**How the pressure controls the change in volume per atom of ZnCO3 (R-3c)**

For ZnCO3 (R-3c), where does the change in volume per atom hit -3.91 %, to within 0.40 %, as we vary the pressure? We find out with MACE-MPA-0 in MACE 0.3.16. We're limited here, because the only settings available for a run are 5, 10, 15 and 20 GPa.

First we try 10 GPa. That gives -7.47 %. That is too low, and from a single run we can't tell which way to move, so the second run goes at 15 GPa. It gives -10.28 %.

From the last two runs, a straight line suggests about 3.7 GPa. So 5 GPa is next, being the nearest we have, and it comes out at -4.15 %. That is close enough, and with three runs made the search is finished.